Si7Ge8Sn (P-4m2): lattice parameter a against pressure

Which pressure brings the lattice parameter a of Si7Ge8Sn (P-4m2) to 3.989 Å? We accept results within 0.004 Å. Each run is done with VASP at the LAK level. Runs can be done at 0, 2, 4 and 6 GPa and nowhere else. Any answer has to come from one of these settings.

Run 1 is at 0 GPa and gives 4.023 Å. So far the result is too high. From physics, pressure usually shortens the lattice parameters. The next setting is chosen on the side this points to. 2 GPa gives 3.990 Å. This matches 3.989 Å within the tolerance. No further runs are needed.